**Which of the films that contain cadmium has the wanted ionisation energy**

The task is to find, among 14 films that contain cadmium, a crystal with an ionisation energy of 6.03 eV, within 0.05 eV. We calculate the ionisation energy for one candidate after another, with PBE in Quantum ESPRESSO.

The following table gives the band gap for each candidate, as obtained in earlier calculations.

| candidate | crystal structure | film | band gap (eV) |
|---|---|---|---|
| MgZn2CdS4(11-20) | P3m1 | 9.9 Å | 2.3 |
| BaCdSbF(100) | P4/nmm | 4.6 Å | 0.7 |
| MgCd4Te5(100) | Imm2 | 7.0 Å | 1.6 |
| Cd4HgS5(11-20) | R3m | 6.3 Å | 1.5 |
| ZnCdSeS(11-20) | P3m1 | 6.1 Å | 2.0 |
| CdSiSbN(11-20) | P3m1 | 5.9 Å | 0.8 |
| CdF2(110) | fluorite | 7.7 Å | 2.8 |
| MgCd4TeS4(100) | I-4m2 | 8.6 Å | 1.1 |
| CdSnSbP(11-20) | R3m | 8.7 Å | 0.5 |
| Cd5Te4S(11-20) | R3m | 9.2 Å | 1.3 |
| CdSiAs2(11-20) | R3m | 4.2 Å | 1.0 |
| CdHgS2(11-20) | – | 8 Å, S at the surface | 1.1 |
| Cd3Te2S(100) | I-4m2 | 9.1 Å | 1.1 |
| ZnCdTe2(100) | Pmn2_1 | 4.5 Å | 2.4 |

Among films that contain cadmium, a larger band gap has mostly gone together with a higher ionisation energy in earlier results. This helps us decide which candidate to try next.

For CdSnSbP(11-20), the first crystal we calculate, the ionisation energy is 4.87 eV.

That lies below the target, so we look for a larger band gap. The choice is Cd4HgS5(11-20), whose band gap is 1.5 eV, and the result is 5.82 eV.

The last two results give a linear estimate. The target should lie at a band gap of about 1.7 eV. Among those left, MgCd4Te5(100) is closest at 1.6 eV. It yields 5.37 eV.

With MgCd4Te5(100), the value moved away from the target rather than towards it. The band gap alone does not settle the question, so the search continues. Since the value is too low, the next candidate should have a larger band gap. We take MgZn2CdS4(11-20), with 2.3 eV, which gives 6.03 eV.

With this, the target of 6.03 eV is met, and the search among the crystals ends.